Searching crystals that contain silicon for a specified Debye temperature

Which of 10 crystals that contain silicon has a Debye temperature of 300 K, within 10 K, is determined by calculating the Debye temperature of one candidate at a time with MACE-MPA-0 in MACE 0.3.16. The volume per atom of each candidate is known from earlier calculations and is listed below.

```
candidate      structure  volume per atom (Å³)
BaPt4Si4            I4/m                 18.94
ScCo4Si            P-6m2                 12.98
CrSi2             I4/mmm                 11.85
Ga2In2SiO8          C2/m                 12.46
MnCd2SiO6          Fm-3m                 10.20
Ru4Si3Pb              R3                 15.00
Ni3Si2Ge            Pmmn                 12.10
Ni2PdPtSi2Ge2         Pm                 14.35
HfSiGeSnO8           P-1                 10.65
Ca4AlGa3Si4H4       P3m1                 16.97
```

Earlier results for crystals that contain silicon show that those with a larger volume per atom mostly have a lower Debye temperature. This guides the choice of candidates.

1. The first candidate is Ru4Si3Pb, with a calculated Debye temperature of 371 K.
2. With the value too high, the next choice is Ca4AlGa3Si4H4, whose volume per atom of 16.97 Å³ is larger. The calculation gives 450 K.
3. The result for Ca4AlGa3Si4H4 moved away from the target, contrary to the rule of thumb, so the volume per atom alone does not determine the outcome. The search continues. Since the value exceeds the target, the search moves to a larger volume per atom and takes BaPt4Si4 (18.94 Å³). Its result is 301 K.

With this result the target of 300 K is met within the tolerance, and the search among the crystals ends here.